## Searching crystals of space group Fd-3m for a target lattice parameter a

Which of 13 crystals of space group Fd-3m has a lattice parameter a of 9.429 Å, within 0.070 Å? We calculate the lattice parameter a with LDA in the unnamed code, one candidate after another. The table below lists the known mean atomic mass of every candidate.

| candidate | mean atomic mass (u) |
|---|---|
| TiO2 | 27 |
| TiTe2 | 101 |
| Y2Hf2O7 | 59 |
| PtTe2 | 150 |
| Y2Pt2O7 | 62 |
| HfTe2 | 145 |
| SnSe2 | 92 |
| Y2Ru2O7 | 45 |
| SnTe2 | 125 |
| MnNiS2 | 44 |
| SnS2 | 61 |
| CdNiS2 | 59 |
| MgNiS2 | 37 |

For crystals of space group Fd-3m, earlier results link a higher mean atomic mass to a mostly larger lattice parameter a, and the search relies on this link.

1. The first candidate is TiTe2, and its lattice parameter a comes out as 10.694 Å.
2. We continue with MnNiS2, whose mean atomic mass is lower at 44 u, because the last result is too high. This yields 9.429 Å.

The value lies within the tolerance, so this is the crystal in question and no further candidates need checking.